### Search over number of layers for a chosen minimum direct gap of HgSnSe2 (Cm)

For HgSnSe2 (Cm), the number of layers giving a minimum direct gap of 0.80 eV, to within 0.03 eV, was sought through a series of calculations with PBE+D3(BJ) in VASP 6.6.1. The runs were restricted to the following settings: 1, 2, 3 and 4 layers.

The run at 3 layers came first and gave 0.89 eV. The result exceeded the target, but one run alone did not indicate the direction. A second run at 1 layer gave 1.39 eV.

The last step had gone the wrong way, so the next run was made on the other side, at 4 layers. It gave 0.81 eV. The result lay within the tolerance around the target of 0.80 eV, so no further run was made.